### Selection from crystals that contain tin by minimum direct gap

Calculations with HSE03 in the unnamed plane-wave code were made, one candidate at a time, to find which of 8 crystals that contain tin had a minimum direct gap of 2.479 eV within 0.060 eV. Before these calculations, the structures had been relaxed with rVV10. For all candidates the mean atomic mass was known in advance:

| candidate | mean atomic mass (u) |
|---|---|
| Ge3Sn5O8 (Cm) | 58.71 |
| Sn4Te2SeS (Pm) | 105.13 |
| SnSb2Te4 (R-3m) | 124.66 |
| HfSnSe2S2 (P3m1) | 86.54 |
| PtSnS4 (P-3m1) | 73.67 |
| ZnSnO2 (P4mm) | 54.02 |
| GeSnSe2S2 (P3m1) | 68.90 |
| SnPbO3 (P4mm) | 74.78 |

Earlier results for crystals that contain tin showed that those with a higher mean atomic mass mostly had a smaller minimum direct gap. This guided the choice of candidates.

1. First, SnSb2Te4 was calculated: 0.308 eV.
2. Too low, so the search moved to a lower mean atomic mass, choosing GeSnSe2S2 at 68.90 u. It gave 1.042 eV.
3. The value was below the target. A lower mean atomic mass was needed, and ZnSnO2, at 54.02 u, gave 2.470 eV.

The crystal sought had been found, after three runs.